This search looks for the biaxial strain in the (0001) plane that brings the strain normal to the plane of Li3Fe3PdO8 (R-3m) to −0.58 %, with a tolerance of 0.10 %, using PBEsol calculations run in Quantum ESPRESSO. The calculations are restricted to the following settings: -1.6, -0.8, +0.8 and +1.6 %.

We begin at −0.8 %, which yields 0.51 %. Because a crystal that is stretched in a plane usually gets thinner across it, a result that is too high tells us which side of the range to try next. We therefore choose +0.8 % and obtain −0.57 %. This is within the tolerance of the target, so the search ends here.